**On locating a prescribed ionisation energy among films with (110) faces that contain sulfur**

The following question is considered: which of 8 films with (110) faces that contain sulfur has an ionisation energy of 5.39 eV, within 0.10 eV? The ionisation energy is obtained with PBE in CP2K, one candidate after another. From earlier calculations, the mean nearest-neighbour distance is known for each of the candidates. The table below gives these values.

```json
[
  {"candidate": "PbS(110)", "crystal structure": "rock salt", "film": "12.7 Å", "mean nearest-neighbour distance (Å)": 2.80},
  {"candidate": "BaS(110)", "crystal structure": "rock salt", "film": "11.2 Å", "mean nearest-neighbour distance (Å)": 3.13},
  {"candidate": "TiSnS4(110)", "crystal structure": "Imma", "film": "5.1 Å", "mean nearest-neighbour distance (Å)": 2.38},
  {"candidate": "Hg3Te2S(110)", "crystal structure": "–", "film": "14 Å, S at the surface", "mean nearest-neighbour distance (Å)": 2.73},
  {"candidate": "AgGaS2(110)", "crystal structure": "I-42d", "film": "10.2 Å", "mean nearest-neighbour distance (Å)": 2.34},
  {"candidate": "HfSnS4(110)", "crystal structure": "Imma", "film": "10.4 Å", "mean nearest-neighbour distance (Å)": 2.48},
  {"candidate": "YPbPS(110)", "crystal structure": "P4/mmm", "film": "8.7 Å", "mean nearest-neighbour distance (Å)": 2.83},
  {"candidate": "AlCuS2(110)", "crystal structure": "I-42d", "film": "7.5 Å", "mean nearest-neighbour distance (Å)": 2.24}
]
```

Among films with (110) faces that contain sulfur, earlier results indicate that the ionisation energy is mostly lower where the mean nearest-neighbour distance is larger. The candidates are selected with this in mind. A value of 3.26 eV results for YPbPS(110), the first candidate. Since the value falls short of the target, a candidate with a smaller mean nearest-neighbour distance is chosen, namely AlCuS2(110) (2.24 Å). The calculation yields 5.44 eV. The target of 5.39 eV is met within the tolerance, and the search among the crystals ends here.